# Screening of crystals that contain silicon by band gap

Goal: find among 11 crystals that contain silicon one with a band gap of 5.4 eV within 0.2 eV. Candidates are calculated one after another using r2SCANh in VASP. Relaxation of the structures preceded these runs and used PBEsol.

Known mean atomic mass of each candidate:

```
candidate        structure  mean atomic mass (u)
Si2GeO6               C222                 24.98
Si2CO6                C222                 18.24
TiSiO4                Cmcm                 23.32
TiSiC2                 R3m                 24.99
Si5Ge3               P-43m                 44.79
Si2Ge                 Imm2                 42.93
Si3N4                I-43d                 20.04
Si6Ge5Sn              P31m                 54.20
Mg4SiGeSn2N8            P1                 34.21
SiGe              wurtzite                 50.36
TiPtSi        half-Heusler                 90.34
```

Among crystals that contain silicon, a higher mean atomic mass mostly goes with a smaller band gap. This is known from earlier results. The search uses it to pick candidates.

The search starts with Si2CO6, which gives 7.5 eV. The result is above the target. Mg4SiGeSn2N8 has a higher mean atomic mass (34.21 u) and is tried next. It gives 3.4 eV. Linear estimate: mean atomic mass about 26.42 u. Closest left: TiSiC2, at 24.99 u. Value: 2.1 eV. TiSiC2 went the wrong way. So the mean atomic mass alone does not decide the result. The search continues. To raise the result, a crystal with a lower mean atomic mass is chosen, namely TiSiO4 at 23.32 u, and it yields 2.9 eV. The value is too low, so the search moves to a lower mean atomic mass. Si3N4 has 20.04 u, and its result is 5.5 eV. This is the crystal the search was for. The search ends.